Here the question is which crystal among 8 crystals that contain sulfur reaches a net spin moment per atom of 1.01 μB, within 0.03 μB. We calculate the net spin moment per atom candidate by candidate with PBE in SIESTA 5.4.2.

The table below lists the volume per atom of every candidate, taken from earlier calculations.

```
candidate           volume per atom (Å³)
NaVS2 (P-3m1)                     18.490
BaCrS2 (P4/nmm)                   24.399
SrCoSO2 (P4/mmm)                  14.693
HfMoS4 (P-4m2)                    19.018
Sr2IrS2O2 (I4/mmm)                18.058
KCrS2 (R-3m)                      20.650
Sr2RhS2O2 (I4/mmm)                18.058
Mn4Te2SeS (R3m)                   27.744
```

Among crystals that contain sulfur, earlier results show that the net spin moment per atom is mostly larger when the volume per atom is larger, which gives us a sensible order in which to test the candidates.

The calculation for HfMoS4, our first candidate, yields 0.33 μB.

The result lies below the target. Following the rule of thumb, we pick a crystal whose volume per atom is larger, namely KCrS2 (20.650 Å³), and obtain 0.75 μB.

Too low. A crystal with a larger volume per atom should bring us closer, so we try BaCrS2 with 24.399 Å³, which gives 1.00 μB.

With this result the search is over, because this crystal is the one being sought.